Target: a bulk modulus of 134 GPa, within 6 GPa, for one of 17 crystals that contain aluminium. Calculations are done one at a time with PBEsol in VASP.

Earlier calculations give the formation energy of each candidate:

```json
[
  {"candidate": "AlGa2InO6 (P-3m1)", "formation energy (eV/atom)": -2.0827},
  {"candidate": "YScAl2N4 (R-3m)", "formation energy (eV/atom)": -1.5061},
  {"candidate": "Al2InSbP2 (Cm)", "formation energy (eV/atom)": -0.2959},
  {"candidate": "LuTa2AlO8 (Immm)", "formation energy (eV/atom)": -3.0885},
  {"candidate": "AlInHgSe4 (I-4)", "formation energy (eV/atom)": -0.5502},
  {"candidate": "AlGeP (P3m1)", "formation energy (eV/atom)": -0.3258},
  {"candidate": "Al3Ga2As3P2 (R3m)", "formation energy (eV/atom)": -0.4242},
  {"candidate": "Al4NiIr2Ru (Pmmm)", "formation energy (eV/atom)": -0.8400},
  {"candidate": "AlGaIn4N6 (P3m1)", "formation energy (eV/atom)": -0.2922},
  {"candidate": "AlGa2As2N (Imm2)", "formation energy (eV/atom)": -0.3105},
  {"candidate": "AlAgO2 (I-42d)", "formation energy (eV/atom)": -1.9208},
  {"candidate": "Lu2ScAlO6 (C2/m)", "formation energy (eV/atom)": -3.4411},
  {"candidate": "LaAlO3 (cubic perovskite)", "formation energy (eV/atom)": -3.4493},
  {"candidate": "TiAlCoCu (P4mm)", "formation energy (eV/atom)": -0.3734},
  {"candidate": "Y3Al4Ni (Im-3m)", "formation energy (eV/atom)": -0.1918},
  {"candidate": "LiAl2Ru (Heusler)", "formation energy (eV/atom)": -0.4741},
  {"candidate": "AlIn4P5 (R3m)", "formation energy (eV/atom)": -0.2602}
]
```

Guide for the choice: in earlier results for crystals that contain aluminium, a higher formation energy mostly comes with a lower bulk modulus. For LuTa2AlO8, taken first, the bulk modulus is 199 GPa. To bring the value down, AlGa2InO6 is chosen (formation energy -2.0827 eV/atom, higher). Result: 197 GPa. Since the value is too high, a crystal with a higher formation energy is chosen next. This is Al4NiIr2Ru, with -0.8400 eV/atom, and it gives 222 GPa. For Al4NiIr2Ru the value went the wrong way. The formation energy alone does not decide the outcome. Since the value is too high, a crystal with a higher formation energy is chosen next. This is Y3Al4Ni, with -0.1918 eV/atom, and it gives 71 GPa. Drawing a straight line through the two latest points gives a formation energy of roughly -0.4622 eV/atom. LiAl2Ru, with -0.4741 eV/atom, is nearest and yields 132 GPa. That matches. Search done after five runs.